Sought: the pressure that brings the lattice parameter c of Co3NiSi4 (R3) to 7.698 Å, within 0.006 Å. Each run uses SevenNet-l3i5 in SevenNet. Only the settings 0, 4, 8 and 12 GPa are available for calculation, and no values in between can be run.

At 0 GPa, the first calculation gives 7.740 Å.

It is known that pressure usually shortens the lattice parameters. Because the current value is too high, the next run used 4 GPa and obtained 7.694 Å.

That result is within the tolerance, and the search stops after two runs.